We vary the biaxial strain in the (001) plane for ZrHf3Si4 (Pm). The goal is a strain normal to the plane of -1.8 %, within 0.2 %. The calculations use PBE in VASP 6.6.1. The calculations can be done only at -2.4, -1.2, +1.2 and +2.4 %.

We begin with +1.2 %. This gives -0.9 %.

The result so far is too high. We know that a crystal that is stretched in a plane usually gets thinner across it. So the next run uses +2.4 %. It gives -1.9 %. This result matches -1.8 % within the tolerance. So the search is complete.